Question: at which biaxial strain in the (001) plane does the volume per atom of Ti3NbO8 (C2/m) come to 11.25 Å³, within 0.01 Å³? I answer it with PET-OMat-S calculations in UPET. The available settings are -0.75, 0, +0.75 and +1.5 %, and nothing in between.

The first run, at 0 %, gives 11.13 Å³.

So far the result is too low. I know that stretching a crystal usually gives it more volume. That points to +1.5 %, and there I got 11.25 Å³. That is within the tolerance, so I stop here.